# Searching crystals that contain germanium for a target minimum direct gap

Which of 10 crystals that contain germanium has a minimum direct gap of 3.3 eV, within 0.1 eV? We calculate the minimum direct gap for one candidate at a time, using rSCAN in VASP 6.6.1. The relaxation of the structures was done beforehand, with r2SCAN.

The following table lists the mean atomic mass of the candidates, which is already known.

| candidate | mean atomic mass (u) |
|---|---|
| InGe2SbTe5 (Cm) | 113.32 |
| ZnGeO2 (Cmmm) | 42.50 |
| ZrHf2GeO8 (Cm) | 54.07 |
| Sc4HfSi2GeO14 (Cm) | 32.32 |
| SiGeAs2O (P2_1) | 53.31 |
| ZnCdGe4O10 (Amm2) | 39.27 |
| Ga4GeO8 (C2/m) | 36.89 |
| ZrSi2GeO8 (Cm) | 29.00 |
| GeC (wurtzite) | 42.32 |
| HfGa4Si2GeO14 (Cm) | 36.83 |

I used a trend from earlier results for crystals that contain germanium. In these, a higher mean atomic mass mostly comes with a smaller minimum direct gap.

The search begins with SiGeAs2O. Its minimum direct gap is 1.4 eV.

The result is below the target. The next candidate should have a lower mean atomic mass. We choose Sc4HfSi2GeO14, at 32.32 u. It gives 5.0 eV.

A straight line through the last two results puts the target at a mean atomic mass of about 42.23 u. Of the crystals left, GeC comes closest, at 42.32 u. It gives 3.3 eV.

The value is close enough to 3.3 eV. This crystal is the answer.